## Controlling the volume per atom of AlAgTe2 (I-42d) by biaxial strain in the (100) plane

Calculations with HSE06 in VASP serve to find the biaxial strain in the (100) plane that brings the volume per atom of AlAgTe2 (I-42d) to 31.4 Å³, to within 0.1 Å³. Calculations are available only at -3, -1.5, 0, +1.5 and +3 %, so the answer must be chosen from these settings.

A first calculation at 0 % yields 30.8 Å³. It is known that stretching a crystal usually gives it more volume. The present value is too low, so the search moves to +3 % and obtains 31.5 Å³.

This agrees with the target of 31.4 Å³ within the tolerance, so the search ends after two runs. Interpolating between the calculated settings, 31.4 Å³ itself corresponds to roughly +2.57 %.